The band gap across crystals that contain cadmium: looking for a given value

This section searches 13 crystals that contain cadmium for one with a band gap of 1.614 eV. A deviation of 0.050 eV is allowed. Each candidate is calculated separately with AM05 in Quantum ESPRESSO. Before these calculations, all structures were relaxed with PBEsol. Each candidate has a known mean atomic mass. These values are given below.

```
candidate            mean atomic mass (u)
In2CdSe4 (I-4)                       94.0
Zn2CdSeS2 (I-4m2)                    64.4
Cs2CdPbBr6 (Fm-3m)                  106.5
MnZnCdTe3 (Imm2)                    102.6
Cd3Te2Se (P3m1)                     111.9
Cd5Se2S3 (R3m)                       81.6
Cd5Se4S (R3m)                        91.0
ZnCdSeS (P3m1)                       72.2
HfCd2 (cubic Laves)                 134.4
Cd5Te4Se (R3m)                      115.1
Zn2CdS3 (I-4m2)                      56.6
BeCd4Te5 (R3m)                      109.7
Cd2Pb3SeS4 (R3m)                    105.4
```

Among crystals that contain cadmium, a higher mean atomic mass mostly goes with a smaller band gap. This is known from earlier results. It helps us choose the next candidate. The search begins with ZnCdSeS. Its band gap is 1.115 eV. This result is too low. So the next candidate should have a lower mean atomic mass. I chose Zn2CdS3, with a mean atomic mass of 56.6 u. It gives 1.601 eV. The result lies within the tolerance. This crystal is the answer, found after two runs.